# The share of Te replaced by Se at which MgTe (wurtzite) reaches a chosen lattice parameter a

The task is to find the share of Te replaced by Se at which MgTe (wurtzite) has a lattice parameter a of 4.305 Å, to within 0.020 Å. The lattice parameter a is calculated with r2SCAN+D3(BJ) in VASP 6.6.1. Keep in mind that the crystal can be computed at 0, 16.7, 66.7, 83.3 and 100 % only.

We start at 100 %. The result is 4.193 Å. Next comes 83.3 %, which gives 4.250 Å. It is chosen because the first run, made at the extreme setting, gave a value that was too low, so only settings on the opposite side are left to try. A linear estimate based on the last two runs gives about 67 %. Running at the nearest setting, 66.7 %, yields 4.310 Å. That result is close enough to 4.305 Å, and the search stops after three runs.